## Finding the right biaxial strain in the (001) plane for a chosen density in ZnCdSeS (Pmm2)

The task is to find the biaxial strain in the (001) plane at which ZnCdSeS (Pmm2) has a density of 4.76 g/cm³, within 0.01 g/cm³, using PBE calculations in CP2K. The search is confined to -1.6, -0.8, 0, +0.8 and +1.6 %, as these are the only settings at which runs can be made.

The search opens at 0 %, with a result of 4.82 g/cm³.

The result so far is too high, and physics points the way: stretching a crystal usually lowers its density. Moving accordingly to +1.6 % gives 4.76 g/cm³.

This lands close enough to the target of 4.76 g/cm³, and the search stops there.